# Finding the right biaxial strain in the (10-10) plane for a chosen in-plane stress in AlBN2 (P3m1)

The question here is which biaxial strain in the (10-10) plane brings the in-plane stress of AlBN2 (P3m1) to 11.786 GPa, within 1.000 GPa. We answer it with PBE calculations in VASP. The choice is limited to the settings that can actually be calculated, namely -2.4, -1.2, +1.2 and +2.4 %.

At -2.4 %, the first calculation comes out at -11.790 GPa. With the current value too low, we can use a simple physical fact. More stretching needs more tensile stress. Following this, the search moves to -1.2 % and obtains -6.372 GPa. A linear estimate from the last two runs points to about +2.8 %. The nearest setting we can use is +2.4 %, and it gives 11.847 GPa. With this result inside the tolerance, the search is complete after three runs.

The table below lists every run described above, in the order in which they were made.

```json
[
  {"strain (%)": -2.4, "in-plane stress (GPa)": -11.790},
  {"strain (%)": -1.2, "in-plane stress (GPa)": -6.372},
  {"strain (%)": 2.4, "in-plane stress (GPa)": 11.847}
]
```